This brief looks among 11 phosphorus-doped crystals for one with a substitution energy of 3.035 eV, with a tolerance of 0.100 eV. Runs use PBEsol in Quantum ESPRESSO, one candidate at a time.

Known changes in volume per atom from earlier calculations, one per candidate:

| candidate | crystal structure | defect | change in volume (%) |
|---|---|---|---|
| Zn3Hg3Se2S4 | P3m1 | P-doped, cell of 36 atoms | -1.21 |
| Zr2HfCN2 | P-3m1 | P-doped, cell of 24 atoms | 3.39 |
| ZrN | rock salt | P-doped, cell of 32 atoms | 3.26 |
| Cd3HgSe2S2 | Pmm2 | P-doped, cell of 32 atoms | -0.21 |
| Nb4CN2 | I-4m2 | P-doped, cell of 35 atoms | 2.59 |
| MnS | R-3m | P-doped, cell of 28 atoms | -1.56 |
| TiN | rock salt | P-doped, cell of 32 atoms | 3.89 |
| Hf5C2N3 | R-3m | P-doped, cell of 30 atoms | 3.31 |
| Si3C | P-4m2 | P-doped, cell of 32 atoms | -0.34 |
| MoSiC2 | P3m1 | P-doped, cell of 48 atoms | 1.59 |
| TaInS2 | P-6m2 | P-doped, cell of 36 atoms | -0.65 |

I rely on a trend from earlier results for phosphorus-doped crystals: those whose change in volume per atom is larger mostly have a substitution energy that is higher.

First, P-doped Zn3Hg3Se2S4: 0.896 eV.

Too low. I pick P-doped MoSiC2, with a larger change in volume per atom of 1.59 %, and get -1.087 eV.

Contrary to the rule of thumb, the result for P-doped MoSiC2 drifted away from the target. The change in volume per atom is not the only factor. Since the value falls short, I move to a larger change in volume per atom and choose P-doped TiN (3.89 %). The result is 4.303 eV.

The result is above the target. Next is P-doped Nb4CN2, whose change in volume per atom is smaller at 2.59 %. It gives 3.090 eV.

This is the crystal I was looking for, so the search ends here.